Which of 8 crystals of space group P-3m1 has a minimum direct gap of 0.638 eV, within 0.020 eV? To answer this, we run r2SCAN+rVV10 calculations in VASP, one candidate at a time.

Earlier calculations supply the formation energy for all candidates, and I list them here.

| candidate | formation energy (eV/atom) |
|---|---|
| Zr2As2S | −1.0495 |
| NiPtO4 | −0.6742 |
| Sc4GeTe7 | −1.1513 |
| Ce2ZrO6 | −3.7992 |
| Sc2Ge2Te5 | −0.7646 |
| GeSb4Te6S | −0.1467 |
| CaAg2S2 | −1.0731 |
| AlB2N3 | −0.6781 |

Earlier results show a trend for crystals of space group P-3m1. When their formation energy is higher, their minimum direct gap is mostly smaller, so I let this guide the choice. The search opens with Zr2As2S, which gives 0.984 eV. To bring the result down, we look for a crystal with a higher formation energy. GeSb4Te6S, at −0.1467 eV/atom, gives 0.344 eV. A straight line through the last two results places the target at a formation energy of about −0.5614 eV/atom. Of the remaining candidates, NiPtO4 comes closest (−0.6742 eV/atom), and it gives 0.629 eV. The result falls within the tolerance, so this is the crystal the search is after.